On the biaxial strain in the (10-10) plane needed for a given density in Li2TaNbO6 (R-3)

To find the biaxial strain in the (10-10) plane that brings the density of Li2TaNbO6 (R-3) to 5.789 g/cm³ within 0.020 g/cm³, runs with PBE in VASP 6.6.1 are made at several settings. Runs could be performed at -2, -1, 0, +1 and +2 % and at no other settings.

The search begins at 0 %, which gives 5.870 g/cm³. The value so far was too high. Since stretching a crystal usually lowers its density, the next run moved to +1 %, which gave 5.788 g/cm³. That result is within the tolerance, and no further runs were needed.